### Target Young's modulus in crystals that contain phosphorus

Search among 9 crystals that contain phosphorus for a Young's modulus of 91 GPa (tolerance 2 GPa). Each candidate run separately, GFN1-xTB in tblite. Known values of mean nearest-neighbour distance from previous calculations, per candidate:

| candidate | structure | mean nearest-neighbour distance (Å) |
|---|---|---|
| In2AsP | Ama2 | 2.5900 |
| Al2In5As3P4 | R3m | 2.5110 |
| B4PN3 | Pm-3m | 1.9147 |
| In6SbAsP4 | C2 | 2.6047 |
| Al2Ga4As3P3 | P3m1 | 2.4346 |
| AlGa3In2P6 | Cm | 2.4857 |
| Ga2In2AsP3 | Cmm2 | 2.4599 |
| GaInAsP | Pmm2 | 2.4958 |
| AlGa7As6P2 | Cm | 2.4483 |

Guide for the search: in earlier results for crystals that contain phosphorus, Young's modulus mostly falls as mean nearest-neighbour distance rises, a larger mean nearest-neighbour distance going with a lower Young's modulus.

Start with GaInAsP: 67 GPa. This is too low, so the next candidate has a smaller mean nearest-neighbour distance: Ga2In2AsP3, with 2.4599 Å. It gives 74 GPa. Below target, so smaller mean nearest-neighbour distance next: Al2Ga4As3P3, mean nearest-neighbour distance 2.4346 Å, gives 80 GPa. To bring the result up, B4PN3 is calculated next, with a smaller mean nearest-neighbour distance of 1.9147 Å. It gives 432 GPa. Search closed without a match. From the results so far and the rule guiding the search, the wanted crystal should have a mean nearest-neighbour distance between 1.9147 Å and 2.4346 Å. None of the untried candidates falls in that range. Closest result: Al2Ga4As3P3, at 80 GPa. Stopped after four runs.